**Reaching a target pressure in SrTe (rock salt) by varying the volume per atom**

At which volume per atom does the pressure of SrTe (rock salt) come to 1.7 GPa, within 0.2 GPa? This is determined here by calculations with PBE+D3(BJ), carried out in VASP. Only the settings 34.487, 34.811, 35.537, 36.262 and 37.712 Å³ were available for the runs.

Starting from 35.537 Å³, the first result is 0.8 GPa.

At this point the result is too low. It is known that a smaller volume means a higher pressure. This points the search toward 34.811 Å³, where the value is 1.7 GPa. Since this falls within the tolerance, the search is finished.